The aim is to find, among 11 crystals of space group P4/mmm that contain silicon, one whose transverse speed of sound comes to 2.99 km/s, within 0.07 km/s. I ran PBE in VASP 6.6.1 for one candidate at a time.

Here are the candidates with their mean atomic mass, which I had before the search.

<table>
<tr><th>candidate</th><th>mean atomic mass (u)</th></tr>
<tr><td>VRuSi2</td><td>52</td></tr>
<tr><td>Mg4SiGe</td><td>33</td></tr>
<tr><td>NiRuSi2</td><td>54</td></tr>
<tr><td>Pd2SiGe</td><td>78</td></tr>
<tr><td>TaNbSi2</td><td>83</td></tr>
<tr><td>Ni2HgSi</td><td>87</td></tr>
<tr><td>Nb2SiN</td><td>57</td></tr>
<tr><td>ZrHfSi2</td><td>81</td></tr>
<tr><td>HfSiCN</td><td>58</td></tr>
<tr><td>BaMg4Si3</td><td>40</td></tr>
<tr><td>NiRuSi4</td><td>45</td></tr>
</table>

The choice of candidates follows earlier results for crystals of space group P4/mmm that contain silicon: there, those whose mean atomic mass is higher mostly have a transverse speed of sound that is lower. The first candidate was Nb2SiN. Its transverse speed of sound came out as 3.74 km/s. Too high. I picked Pd2SiGe next, with a higher mean atomic mass of 78 u, and obtained 1.60 km/s. From a linear estimate through the last two results, the target lies near a mean atomic mass of 64 u. The closest remaining candidate is HfSiCN, at 58 u. It gave 3.61 km/s. The search ended with no crystal found. From the rule I followed and the values collected so far, I expected the mean atomic mass of the wanted crystal to fall between 58 u and 78 u. No candidate left untried has a mean atomic mass in that interval. Of the crystals I did compute, HfSiCN came closest, with 3.61 km/s.